A step-by-step screen of crystals that contain phosphorus for a wanted density

The task is to pick out, from 10 crystals that contain phosphorus, one that has a density of 4.58 g/cm³ within 0.20 g/cm³. We calculate the density for a single candidate at a time with MACE-MPA-0, run in MACE. The table below gives the mean atomic mass of each candidate, a value we already know before the search begins.

\begin{tabular}{lrr}
\hline
candidate & structure & mean atomic mass (u) \\
\hline
Co3Bi2P2 & C2/m & 93.8 \\
V5P4Br4 & Cm & 53.7 \\
ZnP2O6 & C2/c & 24.8 \\
Al7InP8 & P-3m1 & 34.5 \\
ZrHfIrP & Pm & 123.2 \\
TaNbAsP & Pmn2\_1 & 94.9 \\
AlGaAsP & P-4m2 & 50.7 \\
AuSn2PO6 & Pmm2 & 56.1 \\
Sc2PI3 & P4/mmm & 83.6 \\
Al3InAs3P & Cm & 56.4 \\
\hline
\end{tabular}

To choose among the candidates, we rely on earlier results for crystals that contain phosphorus. In those, a higher mean atomic mass has mostly been accompanied by a higher density.

The first candidate is AuSn2PO6, and the calculation gives a density of 6.89 g/cm³. The result is too high. Following our rule, we turn to Al7InP8, which has a lower mean atomic mass of 34.5 u, and obtain 3.40 g/cm³. From a linear estimate based on the last two results, the target lies at a mean atomic mass of about 41.8 u. Among those left, AlGaAsP is nearest (50.7 u) and gives 3.81 g/cm³. This is too low, so we next try a crystal with a higher mean atomic mass: V5P4Br4, whose mean atomic mass is 53.7 u. It gives 4.48 g/cm³. This crystal therefore meets the target of 4.58 g/cm³ within the tolerance, and the search stops after four runs.